### Finding a target formation energy among crystals that contain barium

This search looked among 14 crystals that contain barium for one with a formation energy of −1.9921 eV/atom, within 0.1000 eV/atom. Candidates were calculated one after another using PBEsol in VASP.

The volume per atom of each candidate was known from earlier calculations and is listed below.

| candidate | structure | volume per atom (Å³) |
|---|---|---|
| BaHfN2 | P4/nmm | 17.45 |
| BaSrHf2O6 | Pmc2_1 | 13.96 |
| BaNbPO2 | P4/mmm | 16.91 |
| Ba3Al2Si2 | Immm | 30.21 |
| Ba2Sn2Te3Se3 | Cm | 33.74 |
| Ba2CdHgTe4 | Pmn2_1 | 36.58 |
| BaSrZrHfO6 | Cm | 14.02 |
| BaNb2PbO6 | Fm-3m | 13.33 |
| BaMoB2O6 | R-3 | 12.46 |
| BaSb2 | Pa-3 | 44.11 |
| BaSr3Li4P4 | C2/m | 22.35 |
| BaSrHgP2 | P3m1 | 28.28 |
| BaHfN2 | R3m | 19.37 |
| BaPd2SeC | P4mm | 18.89 |

Candidates were chosen using a trend seen in earlier results for crystals that contain barium, where a larger volume per atom mostly came with a higher formation energy.

The search started from BaHfN2 (R3m), which gave −1.0720 eV/atom. The value exceeded the target, so the search moved to a smaller volume per atom, taking BaNb2PbO6 (13.33 Å³). It gave −2.5597 eV/atom. A linear estimate from the last two results placed the target near a volume per atom of 15.63 Å³. The closest remaining candidate was BaNbPO2, at 16.91 Å³, which gave −1.9494 eV/atom. This was the crystal that had been looked for, and the search ended after three runs.